I looked for a crystal among 14 crystals of space group R3m that contain phosphorus with an estimated Vickers hardness of 5.54 GPa, within 0.20 GPa, calculating the estimated Vickers hardness for one candidate at a time with MACE-MPA-0 in MACE.

The bulk modulus of each candidate is known from earlier calculations and is listed below.

| candidate | bulk modulus (GPa) |
|---|---|
| B5As2P3 | 168 |
| Ga5As2P3 | 76 |
| In5AsP4 | 65 |
| Al5As2P3 | 91 |
| Al3In2As3P2 | 72 |
| B5Sb2AsP2 | 140 |
| In8As4P3N | 60 |
| Ga5As2P2N | 75 |
| Ga5SbAs2P2 | 64 |
| Al3Ga5As4P4 | 80 |
| Ga4InSbP4 | 66 |
| Al5B2As5P2 | 85 |
| Al5As4P | 87 |
| Al5As2P2N | 91 |

To choose among the candidates, I relied on earlier results for crystals of space group R3m that contain phosphorus: in these, the estimated Vickers hardness is mostly higher where the bulk modulus is higher.

Starting with Ga4InSbP4, I obtain 4.95 GPa. The value is below the target. Moving to a higher bulk modulus, I calculated Al3In2As3P2, whose bulk modulus is 72 GPa, and found 4.55 GPa. Contrary to expectation, Al3In2As3P2 ends up further from the target, a reminder that the bulk modulus is not all that counts. I continued from this point. Since the result falls short of the target, the next candidate has a higher bulk modulus. I took Al5B2As5P2 (85 GPa) and obtained 5.26 GPa. Because this is too low, I picked Al5As4P next, with a higher bulk modulus (87 GPa). The calculation yields 5.53 GPa. For Al5As4P, I obtain 5.53 GPa, which satisfies the target after four runs.